Finding the share of Ru replaced by Ir that gives Ru (hcp) a wanted density of states near the Fermi level

Here we search for the share of Ru replaced by Ir that gives Ru (hcp) a density of states near the Fermi level of 0.98 states/eV per atom, within 0.03 states/eV per atom, using LDA in FLEUR. Before these calculations, the structures had been relaxed with a different method, PBEsol. The choice is limited to 0, 25, 50, 75 and 100 %, the only settings at which runs can be made.

The first run, at 25 %, gives 0.82 states/eV per atom.

The value is too low. With only one run we cannot yet tell which direction raises it, so a second run follows at 50 %: 0.92 states/eV per atom.

A linear estimate from the last two runs points to about 65 %, so we run at 75 %, the closest setting, and get 1.05 states/eV per atom.

Neither 50 % nor 75 % lands within the tolerance, although their results lie on either side of 0.98 states/eV per atom. Of the two, 50 % comes closest, with 0.92 states/eV per atom. Linear interpolation suggests the target would be met at about 62 %.

For reference, the table gives every run in the order in which it was done.

| share replaced (%) | DOS within 0.4 eV of the Fermi level (states/eV per atom) |
|---|---|
| 25 | 0.82 |
| 50 | 0.92 |
| 75 | 1.05 |